Which of the 12 magnesium vacancies has a defect formation energy of 5.7 eV, to within 0.2 eV? Calculations with PET-OMat-S+D3(BJ) in UPET answer this, taking one candidate at a time.

For each candidate, the outward shift of the neighbours is available from earlier calculations. The values are these:

| candidate | crystal structure | defect | mean outward shift of neighbours (Å) |
|---|---|---|---|
| MgZnCd2S4 | Pm | Mg vacancy, −1.2% biaxial strain in the (001) plane, cell of 31 atoms | -0.2 |
| Mg3Zn2O5 | R-3m | Mg vacancy (site 2 of 2), cell of 39 atoms | 0.1 |
| MgZnCdO3 | P3m1 | Mg vacancy (site 1 of 2), cell of 35 atoms | 0.3 |
| Mg2GeSnO6 | R3 | Mg vacancy (site 1 of 2), cell of 39 atoms | 0.1 |
| Mg2Zn3CdO6 | R3 | Mg vacancy (site 2 of 2), cell of 23 atoms | 0.2 |
| MgHgI4 | P2_1/m | Mg vacancy, cell of 23 atoms | -0.3 |
| MgZnSi2N4 | Pc | Mg vacancy, cell of 31 atoms | 0.1 |
| Mg3ZnO4 | C2/m | Mg vacancy (site 1 of 2), cell of 31 atoms | 0.1 |
| LiMgAs | half-Heusler | Mg vacancy, cell of 23 atoms | 0.0 |
| MgO | rock salt | Mg vacancy, cell of 31 atoms | 0.1 |
| Mg2Cd3Te3Se2 | Cm | Mg vacancy (next to 3 Se and 1 Te), cell of 29 atoms | -0.2 |
| Mg2ZnCdO4 | Cm | Mg vacancy (site 2 of 2), cell of 31 atoms | 0.4 |

For magnesium vacancies, earlier results indicate that the defect formation energy is mostly higher where the outward shift of the neighbours is larger. The search uses this as a guide. Starting with the Mg vacancy in Mg3ZnO4, the calculated defect formation energy is 7.8 eV. Too high. Next: the Mg vacancy in MgZnCd2S4, with a smaller outward shift of the neighbours (-0.2 Å). Result: 5.6 eV. With 5.6 eV, the Mg vacancy in MgZnCd2S4 meets the target of 5.7 eV after two runs.